The question was at which strain along [100] under uniaxial stress the uniaxial stress of Nb3AsP2 (Imm2) came to 2.032 GPa, within 0.400 GPa. This was answered by PBE calculations in VASP. Runs were possible only at -2, -1, +1 and +2 %.

The first run, at -2 %, gave -4.159 GPa.

Result too low. Because more stretching needs more tensile stress, the search moved to +1 %, which returned 2.245 GPa.

That met the target within the tolerance. The search was closed after two runs.